Take Tl2CO3 (C2/m). Which biaxial strain in the (010) plane gives it a density of 7.26 g/cm³, to within 0.02 g/cm³? We'll find out by running PBEsol in VASP. We can't pick any setting we like. We can run at 0, +1.5, +3 and +4.5 %, and only there.

Let's begin at +1.5 %. We get 7.53 g/cm³.

The last value was too high. We know stretching a crystal usually lowers its density. That tells us the side to search. +3 % is next, and it gives 7.39 g/cm³.

Draw a straight line through the last two runs. It hits the target at about +4.4 %. The nearest setting we can use is +4.5 %. There we get 7.25 g/cm³.

That is inside the tolerance. We end the search after three runs.